At which strain along [001] under uniaxial stress does CsTlBrF2 (Imm2) have a minimum direct gap of 2.57 eV? A deviation of up to 0.01 eV is accepted. The search uses PBE calculations run in the unnamed plane-wave code. Runs are possible only at the following settings: -1, 0, +1 and +2 %.

At 0 %, the first run gives 2.53 eV.

This value is too low. One run does not show which way to go. A second run is therefore made at -1 %. It gives 2.57 eV. The tolerance is met. The search concludes with two runs in total.